## Which of the crystals of three elements has the effective hole mass we want?

There are 9 crystals of three elements to choose from, and the target is an effective hole mass of 0.605 mₑ, within 0.030 mₑ. Each candidate gets its own r2SCAN+D4 calculation in the unnamed code. For every candidate, the band gap is known from previous calculations:

```
candidate  structure  band gap (eV)
ZnHgSe2       Pna2_1            0.5
Na3SI          Pm-3m            3.2
In4Se3S         P3m1            0.9
Mg6Se5S        P-62m            3.3
AlGaS3           R3c            2.1
GaAuS2         I-42d            0.4
Al2TeSe        P-6m2            1.3
Cd5SeS4          R3m            1.2
Al2TeS2       I4_1md            3.1
```

Among crystals of three elements, a larger band gap has mostly gone together with a larger effective hole mass in earlier results, and that pattern guides the search.

Starting with GaAuS2, the calculation gives 0.222 mₑ.

Since the value is below the target, Al2TeSe follows, its band gap of 1.3 eV being larger. It returns 0.450 mₑ.

The last two points suggest, along a straight line, a band gap near 1.9 eV. Among those left, AlGaS3 is closest at 2.1 eV, and its result is 0.625 mₑ.

This crystal fits, and the search ends here.